At what pressure does the band gap of Al2GaAs2P (P3m1) reach 1.921 eV, within 0.007 eV? To be settled by HSE06@PBE calculations in GPAW. Geometries: taken from a prior relaxation with PBEsol. We are restricted to 0, 1.5, 3, 4.5 and 6 GPa. Any other setting cannot be run.

Run 1, at 1.5 GPa, gives 1.933 eV. Too high so far, and one run does not show which way to move. Second run at 3 GPa: 1.900 eV. Result: no setting found. 1.5 GPa and 3 GPa bracket the target of 1.921 eV but both miss it by more than the tolerance, and no setting lies between them. Best is 1.5 GPa (1.933 eV). Linear estimate for the target: about 2.0 GPa.